To find a crystal among 8 crystals that contain niobium whose density of states near the Fermi level equals 0.35 states/eV per atom within 0.03 states/eV per atom, we calculated the density of states near the Fermi level candidate by candidate using PBE in CP2K. Values of the mean nearest-neighbour distance for all candidates are available from earlier calculations and are listed below.

| candidate | structure | mean nearest-neighbour distance (Å) |
|---|---|---|
| ZrNb3C4 | R-3m | 2.27 |
| NbZn3 | Cu3Au type | 2.79 |
| Nb3Al2Mo3 | R32 | 2.62 |
| NbNiCu2 | F-43m | 2.59 |
| NbRu | R-3m | 2.79 |
| ZrNbSi2 | Pmmm | 2.67 |
| TiNbPb2O6 | P4/mmm | 2.16 |
| NbWSiC | R3m | 2.27 |

Since earlier results for crystals that contain niobium show that a higher density of states near the Fermi level is mostly found where the mean nearest-neighbour distance is larger, the search was directed accordingly. The search started with TiNbPb2O6, whose density of states near the Fermi level comes out as 0.24 states/eV per atom. The value falls short of the target, and we therefore selected ZrNb3C4, whose mean nearest-neighbour distance of 2.27 Å is larger. Its calculation gives 0.34 states/eV per atom. Its value matches the target of 0.35 states/eV per atom within the tolerance, so this is the crystal that was sought.